This memo tracks a search: for InAs (zinc blende), what share of In replaced by Ga brings the bulk modulus to 61.24 GPa within 0.80 GPa? Each run uses r2SCAN in the unnamed code. The settings available for runs are 0, 25, 50, 75 and 100 %, and only those.

The first run, at 100 %, gives 72.67 GPa. Run one was already at the end of the range, and the value was too high. That leaves one direction to go, so the next run used 50 %. Result: 64.15 GPa. The straight line through the two most recent runs hits the target around 33 %. At 25 %, the nearest available setting, we get 60.82 GPa. Close enough to the target of 61.24 GPa, so we are done after three runs.